Selection of a crystal by effective hole mass from crystals of four elements

Among 10 crystals of four elements, a crystal with an effective hole mass of 0.16 mₑ, within 0.03 mₑ, was sought by calculating the effective hole mass of one candidate after another with rev-vdW-DF2 in VASP. The minimum direct gap of each candidate is known from earlier calculations and is listed in the following table.

```
candidate     structure  minimum direct gap (eV)
Ge8Te4Se3S           Pm                      0.4
K2CdBr2F2        P4/mmm                      3.2
WMoSeS3              Cm                      1.5
Sn3Bi6Te11Se         Cm                      0.4
GaBAsP              R3m                      1.1
Pb4Bi4Te5Se5         Pm                      0.5
Ge8Te2Se3S3          Pm                      0.4
ZnPbNCl            P3m1                      1.7
Zr3Hf2Se3S7        P3m1                      0.9
Ga4TeSe2S            Cm                      0.8
```

Earlier results for crystals of four elements show that those with a larger minimum direct gap mostly have a larger effective hole mass, and this trend guided the choice.

The search begins with GaBAsP, which gives 0.21 mₑ. As the value is above the target, Zr3Hf2Se3S7 is chosen next for its smaller minimum direct gap of 0.9 eV, and it gives 0.31 mₑ. The value for Zr3Hf2Se3S7 departs from the expected trend, and the minimum direct gap is therefore not all that counts. As the value is above the target, Pb4Bi4Te5Se5 is chosen next for its smaller minimum direct gap of 0.5 eV, and it gives 0.18 mₑ. This crystal is therefore the one that was sought, and the search ended there.